The aim here is to find the pressure at which HfSi4Ge4C (R3m) has a mean nearest-neighbour distance of 2.2315 Å, to within 0.0020 Å. The runs were done with r2SCAN in VASP. Calculations are available only at the following settings: 0, 2.5, 5 and 7.5 GPa.

The search begins at 7.5 GPa, which gives 2.2170 Å. The value so far is too low. Since pressure usually brings the atoms closer together, the next setting to try is 2.5 GPa, which gives 2.2458 Å. A straight-line estimate through the last two runs lands at about 5.0 GPa. Since 5 GPa is the nearest available setting, that was run next, giving 2.2308 Å. The search is finished: the result lies within the tolerance, reached in three runs.